For Y3Sc4GaN8 (Pmmm), we vary the strain along [100] under uniaxial stress and calculate the density with PET-MAD-S 1.6 in UPET 0.3.1 until it meets 5.17 g/cm³, within 0.01 g/cm³. For this question, the workflow performs runs at -2, -1, 0, +1 and +2 % and at no intermediate setting.

We start at +1 % and obtain 5.20 g/cm³.

The value so far is too high. Since stretching a crystal usually lowers its density, the search moves to +2 %, which gives 5.17 g/cm³. This value falls within the tolerance, and the search concludes.